For KNbO3 (R3m), the share of K replaced by Na is sought at which the density equals 4.368 g/cm³ within a tolerance of 0.010 g/cm³. The calculations are done with PBE in VASP. Calculations can be carried out only at the following settings: 0, 33.3, 66.7 and 100 %.

At 33.3 %, the first calculation yields 4.404 g/cm³. The value is too high, but the direction in which to move is not yet known. A second run is therefore made at 100 %, giving 4.274 g/cm³. Taking the last two runs and assuming a straight line, the target is expected near 52 %. The nearest possible setting is 66.7 %, and it gives 4.342 g/cm³. The target of 4.368 g/cm³ lies between the results for 33.3 % and 66.7 %, which are neighbouring settings, but neither result is within the tolerance. The closer of the two is 66.7 %, with 4.342 g/cm³. A straight line between the two results reaches the target at about 53 %.